## Finding the biaxial strain in the (001) plane at which Ba2CdSnH8 (P4mm) has the desired volume per atom

Calculations with PBE+D3(BJ), run in VASP, are used to find the biaxial strain in the (001) plane that gives Ba2CdSnH8 (P4mm) a volume per atom of 14.14 Å³ within 0.02 Å³. Calculations are possible at -3, -2, -1 and 0 % and at no other settings.

Starting at 0 %, the result is 14.53 Å³. The value obtained is too high. Physically, stretching a crystal usually gives it more volume. The search accordingly proceeds to -1 %, with a result of 14.38 Å³. Drawing a straight line through the last two results places the target at about -2.6 %. The run is made at -3 %, the nearest setting, and gives 14.14 Å³. This value meets the tolerance, and no further runs are needed.

The table below records each run in the order performed.

```
strain (%)  volume per atom (Å³)
0                          14.53
-1                         14.38
-3                         14.14
```